Screening crystals that contain lanthanum for a target formation energy

This memo tracks a search over 9 crystals that contain lanthanum. Target formation energy: −0.823 eV/atom, within 0.020 eV/atom. Runs use PW91 in Quantum ESPRESSO, one crystal at a time.

The mean atomic mass of each candidate is already known:

| candidate | mean atomic mass (u) |
|---|---|
| LaRhSi3 (I4mm) | 65.22 |
| LaIrSi3 (I4mm) | 83.08 |
| LaGa2 (P6/mmm) | 92.79 |
| LaSn3 (Cu3Au type) | 123.76 |
| LaIn3 (Cu3Au type) | 120.84 |
| LaPd2 (P6/mmm) | 117.25 |
| LaCu2 (P6/mmm) | 88.67 |
| LaRu2 (P6/mmm) | 113.68 |
| La2PN (P4/mmm) | 80.70 |

In earlier results for crystals that contain lanthanum, mean atomic mass and formation energy mostly rise together. A higher mean atomic mass points to a higher formation energy. The next candidate is picked on that basis.

1. The first run is on LaGa2. It gives −0.705 eV/atom.
2. Above target. Next candidate: LaCu2, whose mean atomic mass is lower at 88.67 u. Result: −0.245 eV/atom.
3. The result for LaCu2 moved away from the target, against the rule of thumb. The mean atomic mass does not decide alone. The search continues. To bring the value down, I go to a crystal with a lower mean atomic mass: La2PN (80.70 u). It gives −1.209 eV/atom.
4. By a straight line through the last two results, the target lies near 83.89 u in mean atomic mass. LaIrSi3 is closest at 83.08 u. It gives −0.835 eV/atom.

The target was −0.823 eV/atom. This crystal meets it, so the search stops.